Matching a target ionisation energy within films with (11-20) faces

Which of 11 films with (11-20) faces has an ionisation energy of 3.7 eV, within 0.1 eV? You calculate the ionisation energy for one candidate at a time with PBEsol in SIESTA 5.4.2. For each candidate we already know the band gap from previous calculations, as the table shows.

| candidate | crystal structure | film | band gap (eV) |
|---|---|---|---|
| SrCuSb(11-20) | P6_3/mmc | 6.7 Å | 0.238 |
| RbBrO3(11-20) | R3m | 6.1 Å | 3.926 |
| InAlN2(11-20) | P3m1 | 6.6 Å | 1.271 |
| SnC(11-20) | wurtzite | 5.3 Å, H-capped | 3.000 |
| MgZn3O4(11-20) | R3m | 6.5 Å | 1.898 |
| ZnGeO3(11-20) | R-3 | 5.0 Å | 2.121 |
| AlGaAsN(11-20) | P3m1 | 5.3 Å | 0.536 |
| Si2Ge3Sn(11-20) | P3m1 | 8.1 Å, H-capped | 1.215 |
| Ge(11-20) | P6_3/mmc | 6.1 Å, H-capped | 2.035 |
| CdHgTeS(11-20) | P3m1 | 8.7 Å | 1.236 |
| Cs2PtC2(11-20) | P-3m1 | 8.4 Å | 0.912 |

For films with (11-20) faces, previous calculations show that band gap and ionisation energy mostly rise together. A larger band gap thus points to a higher ionisation energy, and we choose accordingly.

First you compute AlGaAsN(11-20) and get 5.0 eV.

That is too high, so the next candidate has a smaller band gap: SrCuSb(11-20), with 0.238 eV. It gives 3.6 eV.

That matches the target of 3.7 eV, and the search ends after two runs.